Which of 10 crystals of space group P-4m2 has an elastic constant C12 of 88.7 GPa, to within 3.0 GPa? To find out, the elastic constant C12 is calculated for one candidate at a time with PET-MAD-S 1.6 in UPET 0.3.1. The table that follows sets out the volume per atom for each candidate, taken from earlier calculations.

```
candidate   volume per atom (Å³)
TiSnC2                     14.63
In2AsP                     27.03
GaAlSb2                    29.24
Nb2CuAuSi4                 14.84
ZnCdTe2                    31.71
In4Sb3P                    32.43
Al3Ga3Cu2                  14.76
TiAlN2                     11.35
In4Sb3N                    28.89
In4Sb3As                   33.22
```

Earlier results for crystals of space group P-4m2 show that those with a larger volume per atom mostly have a lower elastic constant C12, which helps to guide the choice. We start with In4Sb3N, which gives 36.3 GPa. The result falls short, pointing to a crystal with a smaller volume per atom. We take Al3Ga3Cu2, at 14.76 Å³, and obtain 60.4 GPa. That is too low, so the next candidate should have a smaller volume per atom: TiAlN2, with 11.35 Å³. It gives 89.8 GPa. With that result, the search has found its crystal, after three runs.